Screening crystals that contain yttrium by effective hole mass

We search 9 crystals that contain yttrium for one with an effective hole mass of 1.206 mₑ, within 0.050 mₑ. One candidate at a time is calculated with LAK in VASP 6.6.1. The structures used here are not relaxed with the same method. They were relaxed earlier with r2SCAN. The following table gives the minimum direct gap of the candidates, taken from earlier calculations.

| candidate | structure | minimum direct gap (eV) |
|---|---|---|
| LaYSc2O6 | P-3m1 | 3.8 |
| YVNi2Sn2 | R3m | 0.9 |
| YScIn2N4 | Pm | 1.9 |
| KYS2 | R-3m | 3.7 |
| YScTaNbO8 | P2 | 4.5 |
| LuYAl2O6 | P2_1/c | 3.7 |
| Y5GaN6 | Amm2 | 1.3 |
| LaLuY2O6 | Pm | 4.7 |
| YSc4InN6 | Cm | 1.2 |

The choice is guided by earlier results for crystals that contain yttrium. In these, the crystals with a larger minimum direct gap mostly also have a larger effective hole mass.

Candidate 1 is YVNi2Sn2, with a calculated effective hole mass of 1.075 mₑ.

To raise the result, we choose a larger minimum direct gap. The candidate YSc4InN6 (1.2 eV) gives 0.434 mₑ.

YSc4InN6 gives a result further from the target, although the rule of thumb suggested otherwise. Other factors besides the minimum direct gap play a role. The search continues. To raise the result, we choose a larger minimum direct gap. The candidate KYS2 (3.7 eV) gives 0.640 mₑ.

The result is below the target. The next choice is a crystal with a larger minimum direct gap: LaLuY2O6, at 4.7 eV. It gives 1.224 mₑ.

The value is within the tolerance. This crystal is therefore the one sought, and the search ends after four runs.